The question is which of 8 crystals of space group P-6m2 that contain selenium reaches a minimum direct gap of 0.233 eV, within 0.030 eV. Candidates are calculated one after another using optB88-vdW in CP2K. From earlier calculations, mean nearest-neighbour distance for each candidate is as follows.

```
candidate  mean nearest-neighbour distance (Å)
WMoTe2Se2                               2.6628
Mo2SeS3                                 2.4470
ScZn2Se3F                               2.5392
GaInSe2                                 2.5921
Mg4As2Se                                2.5707
ZnCdSeS                                 2.4932
WTeSe                                   2.6683
ZnSnSeS                                 2.5347
```

Guide for the choice: in earlier results for crystals of space group P-6m2 that contain selenium, mean nearest-neighbour distance and minimum direct gap mostly move in opposite directions, a larger mean nearest-neighbour distance with a smaller minimum direct gap. The search begins with ScZn2Se3F, whose minimum direct gap is 1.237 eV. Since the value is too high, WTeSe is tried next for its larger mean nearest-neighbour distance of 2.6683 Å. It gives 0.227 eV. Found after two runs: this crystal is within the tolerance of the target value.